Crystals that contain silicon: selection by volume per atom

Candidates: 10 crystals that contain silicon. Target volume per atom 14.831 Å³ ± 0.400 Å³. One calculation per candidate, r2SCAN, the unnamed code. Mean atomic mass is available for every candidate:

```
candidate,structure,mean atomic mass (u)
SiGe2PbN4,I-4,54.6
NbWSiC,Pmm2,79.2
Zr2AlSi2,Immm,53.1
ZrCo2Si2,I4/mmm,53.1
NbSi4C5,I-4m2,26.5
ZrNiRuSi2,I-4m2,61.4
TaVSi2AsP,P4mm,65.7
Si4GeSnN8,Pm,29.7
SiSn,C2/m,73.4
LaRhSi,P2_13,90.0
```

Guide for the search: in earlier results for crystals that contain silicon, volume per atom mostly rises with mean atomic mass, a higher mean atomic mass going with a larger volume per atom. Began with LaRhSi, which gives 21.767 Å³. Too high, so the search moves to a lower mean atomic mass. TaVSi2AsP, with 65.7 u, gives 14.695 Å³. Accepted as the crystal looked for. Total: two runs.